This protocol describes a search for the pressure at which the mean nearest-neighbour distance of MgF2 (rutile) equals 1.941 Å within 0.003 Å. All runs use r2SCAN in VASP 6.6.1. For this question, only the settings 0, 2.5, 5 and 10 GPa are open to us in the runs.

We begin with 0 GPa, which yields 1.972 Å.
Known from physics: pressure usually brings the atoms closer together. With the current value too high, the search moves to 2.5 GPa and obtains 1.955 Å.
A straight line through the two latest points gives about 4.6 GPa. We run the nearest available setting, 5 GPa, and get 1.939 Å.
Since this value is within the tolerance, we stop here, after three runs.